**Share of Zr replaced by Hf required for a target formation energy in ZrO2 (P2_1/c)**

Which share of Zr replaced by Hf brings the formation energy of ZrO2 (P2_1/c) to −3.586 eV/atom, within 0.010 eV/atom? MACE-MPA-0+D3(BJ) calculations in MACE are made at several settings to find out. Runs are available only at 0, 25, 50, 75 and 100 %.

At 75 %, the first result is −3.747 eV/atom. Since the value is too low and its trend unknown, the next run goes to 25 % and gives −3.639 eV/atom. A straight line through the last two runs reaches the target at about 0 %. The nearest available setting, 0 %, gives −3.587 eV/atom. This is within the tolerance. The search ends after three runs.

The following table gives every run described above, in order of execution.

```json
[
  {"share replaced (%)": 75, "formation energy (eV/atom)": -3.747},
  {"share replaced (%)": 25, "formation energy (eV/atom)": -3.639},
  {"share replaced (%)": 0, "formation energy (eV/atom)": -3.587}
]
```